# Screening crystals that contain bismuth for a target formation energy

The question addressed is which of 13 crystals that contain bismuth reaches a formation energy of −1.78 eV/atom, within 0.08 eV/atom. The formation energy is obtained candidate by candidate from PBE+D3(BJ) calculations in VASP. For each candidate, the volume per atom is available from earlier calculations. The values are as follows.

```
candidate      structure  volume per atom (Å³)
AgBiCl4             C2/m                 27.58
TaBiBr8             P2/m                 31.95
Al2BiPO8            P222                 15.49
Mg10GaBi              C2                 21.74
YBiO3               Pmm2                 16.57
Bi2Sb2TeSe2S3         Cm                 26.26
GaIn5Bi5P           Pmm2                 27.69
BiTeI             P6_3mc                 37.22
LaBiS2O           P4/nmm                 22.46
Cu2BiSbTe4        P2_1/m                 28.55
YIn2Bi2As          P-6m2                 36.71
AuBiTe2             P3m1                 32.62
Mg3Bi2S2Cl8         C2/m                 24.20
```

For crystals that contain bismuth, earlier results indicate that the formation energy is mostly higher where the volume per atom is larger. This trend is used to choose the next candidate.

The search begins with Bi2Sb2TeSe2S3, which gives −0.30 eV/atom. Since the result is too high, the search moves to a smaller volume per atom. The candidate Al2BiPO8, whose volume per atom is 15.49 Å³, gives −1.77 eV/atom. Accordingly, this is the crystal sought, and the search is concluded.